The aim here is to find the pressure at which Fe2CoNi (Cm) has a volume per atom of 10.57 Å³, give or take 0.04 Å³, using calculations with SevenNet-0 in SevenNet. Any answer has to come from a short list, since runs are available at 0, 2.5, 5 and 10 GPa and nowhere in between.

Starting at 0 GPa, we obtain 11.02 Å³. At this point the value is too high. It is well established that pressure lowers the volume per atom, so 2.5 GPa is the sensible next step. It gives 10.76 Å³. A linear estimate from the last two runs points to roughly 4.3 GPa, so the next run is at 5 GPa, the nearest available, giving 10.56 Å³. The result is within the tolerance, so the search finishes after three runs.